The goal is the pressure at which Si3Sn (P3m1) has a lattice parameter a of 3.9890 Å, to within 0.0030 Å. Each run uses PBEsol in VASP. Only 0, 1, 2 and 3 GPa are open to calculation.

The first run, at 0 GPa, gives 4.0143 Å. The value so far is too high. Since pressure usually shortens the lattice parameters, the next setting is 2 GPa. It gives 3.9788 Å. A straight line through the last two results points to 1.4 GPa. The nearest setting we can use is 1 GPa. It gives 3.9960 Å. No setting meets the target of 3.9890 Å. The neighbouring settings 1 GPa and 2 GPa bracket it, but neither result is within the tolerance. The closer one is 1 GPa, with 3.9960 Å. A straight line between the two results reaches 3.9890 Å at about 1.4 GPa.